Using PET-MAD-S 1.6 in UPET, we look for the biaxial strain in the (0001) plane that brings the in-plane stress of ZrOs2 (P6_3/mmc) to 9.98 GPa, allowing a tolerance of 1.00 GPa. No settings other than -2.4, -1.2, +1.2 and +2.4 % were considered in the runs.

The search opens with a run at +1.2 %, which gives 5.23 GPa.

The current value is too low, and the physics offers a clear guide here: more stretching needs more tensile stress. Following this, the search turns to +2.4 %, where the value is 9.48 GPa. The value falls within the tolerance, and the search stops here, having used two runs.